Search of crystals of space group R3m for a crystal of given maximum zone-centre phonon frequency without LO shift

Using PET-MAD-S 1.6+D3(BJ) in UPET, I calculate the maximum zone-centre phonon frequency without LO shift of one candidate at a time, looking among 11 crystals of space group R3m for a value of 584.5 cm⁻¹ within 20.0 cm⁻¹. The table below lists the volume per atom of every candidate, taken from earlier calculations.

\begin{tabular}{lr}
\hline
candidate & volume per atom (Å³) \\
\hline
Al2Ga5As5P2 & 21.8 \\
GaInS2 & 23.7 \\
In2AsP & 26.6 \\
YSc2GaN4 & 11.5 \\
YSc2InN4 & 12.3 \\
SrZrO3 & 14.2 \\
TiSi4C5 & 10.8 \\
AlIn6As7 & 27.2 \\
BiSb3Te5Se & 32.2 \\
SiPbAs2 & 29.1 \\
YSc2AlN4 & 11.2 \\
\hline
\end{tabular}

Earlier results for crystals of space group R3m show that those with a larger volume per atom mostly have a lower maximum zone-centre phonon frequency without LO shift. I use this to guide the choice.

My first run is for AlIn6As7. The maximum zone-centre phonon frequency without LO shift is 367.9 cm⁻¹.

That is too low, so I turn to a crystal with a smaller volume per atom: Al2Ga5As5P2, at 21.8 Å³. It gives 413.4 cm⁻¹.

Below the target, so the next candidate should have a smaller volume per atom. YSc2InN4, at 12.3 Å³, gives 649.0 cm⁻¹.

A linear estimate places the target at about 14.9 Å³ in volume per atom. Among the remaining crystals, SrZrO3 (14.2 Å³) is nearest. Its result is 574.4 cm⁻¹.

This crystal meets the target, which ends the search after four runs.